A target ionisation energy among films that contain arsenic

We look for an ionisation energy of 4.632 eV, to within 0.040 eV, among 14 films that contain arsenic, calculating the candidates one by one with PBEsol in GPAW.

From earlier calculations, the band gap of each candidate is already known, and the table below lists these values.

```
candidate          crystal structure                    film  band gap (eV)
MgSiAs2(110)                   I-42d                  10.5 Å          0.900
Ga3SbAs2(100)                  I-4m2                   8.2 Å          0.674
CdAs(010)                          –  8 Å, As at the surface          0.662
Ga2AsN(110)                     C2/m                   3.4 Å          0.432
Al2Ga4Sb3As3(010)                 Cm                  18.8 Å          0.274
GaIn2As3(100)                  I-4m2                   8.4 Å          0.834
AlB3As2P2(010)                    Cm                   3.4 Å          1.317
Al4Sb3As(010)                     Cm                  10.7 Å          0.475
Cd2AsI(11-20)                    R3m                   6.7 Å          1.432
AlIn2As3(010)                   Imm2                  18.9 Å          0.744
Cd2AsBr(11-20)                  P3m1                   4.4 Å          1.906
NaSrAs(10-10)                  P-62m                   6.7 Å          0.299
AlAs(11-20)                 wurtzite                  12.1 Å          1.500
Al3SbAs2(11-20)                 P3m1                  10.3 Å          0.497
```

To choose the next candidate, we rely on a trend seen in earlier results for films that contain arsenic: a larger band gap mostly comes with a higher ionisation energy. Starting with Ga3SbAs2(100), we get 4.705 eV. That is too high, so next comes a crystal with a smaller band gap: CdAs(010), whose band gap is 0.662 eV. It gives 4.628 eV. With this result inside the tolerance, the search has found its crystal after two runs.